**A search of films that contain arsenic by ionisation energy**

Among 12 films that contain arsenic, I searched for one with an ionisation energy of 5.357 eV, within 0.030 eV. The calculations used r2SCAN in VASP, one candidate per run.

Each candidate's mean nearest-neighbour distance is known from earlier calculations, as follows:

\begin{tabular}{lrrr}
\hline
candidate & crystal structure & film & mean nearest-neighbour distance (Å) \\
\hline
Al2GaSb2As(100) & Imm2 & 8.6 Å & 2.5149 \\
AlGaAsN(11-20) & R3m & 5.4 Å & 1.9986 \\
Ga3In2SbAs4(100) & I-4m2 & 4.2 Å & 2.4747 \\
B3SbAs2(11-20) & P3m1 & 3.5 Å & 2.0114 \\
GaInAs2(100) & Pmn2\_1 & 4.1 Å & 2.4466 \\
SbAs(11-20) & R3m & 10.1 Å & 2.6156 \\
MgCdAsCl(11-20) & P3m1 & 6.6 Å & 2.4884 \\
Al2Ga3As5(100) & I-4m2 & 8.0 Å & 2.4326 \\
Ga6SbAs5(10-10) & P31m & 6.1 Å & 2.4446 \\
Ga2InAs3(010) & Imm2 & 18.7 Å & 2.4742 \\
Ga4Sb3As(010) & Cm & 4.3 Å & 2.5112 \\
YAs(001) & rock salt & 5.7 Å & 2.8645 \\
\hline
\end{tabular}

Earlier results tell us something about films that contain arsenic. When the mean nearest-neighbour distance is larger, the ionisation energy is mostly lower. I relied on that.

The search began with Ga3In2SbAs4(100). That gives 4.717 eV.

The result is below the target. I moved to a crystal with a smaller mean nearest-neighbour distance, B3SbAs2(11-20) with 2.0114 Å. It comes out at 5.424 eV.

The value is too high. Next came Al2Ga3As5(100), with a larger mean nearest-neighbour distance of 2.4326 Å. That gives 5.376 eV.

That settles it, after three runs in total.